A search among crystals that contain barium for a given formation energy

Among 11 crystals that contain barium, one with a formation energy of −2.79 eV/atom (tolerance 0.10 eV/atom) is sought. Candidates are calculated one after the other with PBEsol in the unnamed plane-wave code.

Earlier calculations provide the volume per atom for every candidate, as summarised below.

```
candidate              volume per atom (Å³)
Ba3ZrTi2O9 (P-3m1)                     13.2
BaHfSn2O7 (Imma)                       13.3
Ba3ZrSn2O9 (P-3m1)                     14.2
BaSi2 (CdI2 type)                      24.4
BaMnPb2 (I4/mmm)                       31.0
Ba2YNbO6 (P4/mmm)                      15.0
BaCaTi2O6 (Amm2)                       12.1
BaSrO2 (P-3m1)                         18.2
BaGa3Cu (I4mm)                         20.6
Ba2Mn2Sb2O (P6_3/mmc)                  26.2
Ba2HfTiO6 (Pmm2)                       13.6
```

The choice of candidates is guided by earlier results for crystals that contain barium, in which a larger volume per atom mostly came with a higher formation energy. We start with Ba3ZrTi2O9, which gives −3.27 eV/atom. That is below the target, so we choose Ba2YNbO6, whose volume per atom of 15.0 Å³ is larger. It gives −3.06 eV/atom. Following a straight line through the last two results, the target should lie near a volume per atom of 17.3 Å³. The closest remaining candidate, BaSrO2 at 18.2 Å³, gives −2.65 eV/atom. Taken together, the results and the search rule indicate that the wanted crystal should have a volume per atom in the range from 15.0 Å³ to 18.2 Å³. None of the untried candidates has a volume per atom in this range, so the search stops here. Of all crystals computed, BaSrO2 came closest, with −2.65 eV/atom.